Task: among 14 crystals of space group Fm-3m, find one with a density of 5.075 g/cm³, within 0.400 g/cm³. The density is calculated one candidate at a time with r2SCAN in the unnamed code. The mean atomic mass is already known for every candidate:

\begin{tabular}{lr}
\hline
candidate & mean atomic mass (u) \\
\hline
AgAu7 & 185.8 \\
Sr2SiGeO6 & 37.2 \\
GaPb3 & 172.8 \\
Rb2ZrCl6 & 52.8 \\
Cs2ZrCl6 & 63.3 \\
CaMg3 & 28.2 \\
Cs2PtI6 & 135.8 \\
K2LuAgCl6 & 57.4 \\
InPd6Sn & 109.0 \\
Cs2LiYCl6 & 57.4 \\
KBaTi2O6 & 36.8 \\
SrMg3 & 40.1 \\
Cs2YCuCl6 & 63.1 \\
Ni7Pd & 64.7 \\
\hline
\end{tabular}

In earlier results on crystals of space group Fm-3m, mean atomic masses and densities mostly rise together: a higher mean atomic mass, a higher density. That guides the choice.

1. Sr2SiGeO6 comes first, with a density of 5.958 g/cm³.
2. To bring the value down, the next candidate has a lower mean atomic mass: CaMg3 (28.2 u). It returns 1.805 g/cm³.
3. To bring the value up, the next candidate has a higher mean atomic mass: KBaTi2O6 (36.8 u). It returns 4.909 g/cm³.

The search ends here, after three runs. This crystal is the one sought.